Among 11 crystals of two elements, we look for one with a maximum zone-centre phonon frequency without LO shift of 517.1 cm⁻¹, to within 4.0 cm⁻¹. Each candidate is calculated in turn with Tersoff, using LAMMPS.

Before choosing, we list the volume per atom of each candidate, which earlier calculations have already provided.

| candidate | volume per atom (Å³) |
|---|---|
| Si5Ge (P3m1) | 20.44 |
| Si9Ge (R3m) | 20.27 |
| SiGe5 (I-4m2) | 22.16 |
| Si5Ge3 (P3m1) | 20.95 |
| Si2Ge (P-3m1) | 20.85 |
| SiGe3 (P-4m2) | 21.94 |
| Si11Ge (Cm) | 20.23 |
| Si3Ge2 (C2/m) | 21.02 |
| Si3C (P-4m2) | 14.34 |
| SiGe9 (R3m) | 22.35 |
| SiGe5 (P-3m1) | 22.16 |

Among crystals of two elements, a larger volume per atom has mostly gone with a lower maximum zone-centre phonon frequency without LO shift in earlier results. We use this to decide which candidate to try. Our first choice is SiGe3. The result is 434.2 cm⁻¹. That is too low, so we turn to a crystal with a smaller volume per atom: Si5Ge, whose volume per atom is 20.44 Å³. It gives 524.8 cm⁻¹. A straight line through the last two results puts the target at a volume per atom of about 20.57 Å³. Of the remaining candidates, Si2Ge comes nearest (20.85 Å³), and it gives 518.8 cm⁻¹. This is the crystal we were looking for, and the search ends here.